Which of the crystals that contain oxygen has the wanted Debye temperature

The task is to find which of 12 crystals that contain oxygen has a Debye temperature of 288.0 K, within 10.0 K. We calculate the Debye temperature for one candidate at a time with r2SCAN in the unnamed plane-wave code.

Here are the volumes per atom of the candidates, all from earlier calculations.

| candidate | structure | volume per atom (Å³) |
|---|---|---|
| AlPO4 | I-4 | 15.37 |
| IrO2 | Pa-3 | 9.69 |
| MgZn2O3 | P6_3mc | 11.81 |
| WO3 | ReO3 type | 13.68 |
| CsScMo2O8 | P-3m1 | 19.87 |
| MgZnO2 | Cmmm | 12.33 |
| AlGa2InO6 | R3 | 10.08 |
| GeO2 | P4_2/mnm | 9.31 |
| MgTaVO6 | Amm2 | 15.60 |
| Ba2Fe2H2Se2O | I4/mmm | 18.95 |
| RbClO3 | R3m | 17.32 |
| Zn3CdO4 | P-43m | 12.80 |

Within crystals that contain oxygen, earlier results link the two properties. Crystals with a larger volume per atom mostly have a lower Debye temperature, and we pick the next candidate with this in mind.

1. The search begins with Zn3CdO4. Its Debye temperature is 328.8 K.
2. The value is above the target, so we go to a larger volume per atom. WO3, with 13.68 Å³, gives 613.6 K.
3. The result for WO3 breaks the rule of thumb, a reminder that the volume per atom is not the only factor. The search continues. We are above the target. The next crystal, CsScMo2O8, has a larger volume per atom (19.87 Å³) and gives 287.3 K.

This is the crystal we were looking for, so the search stops here.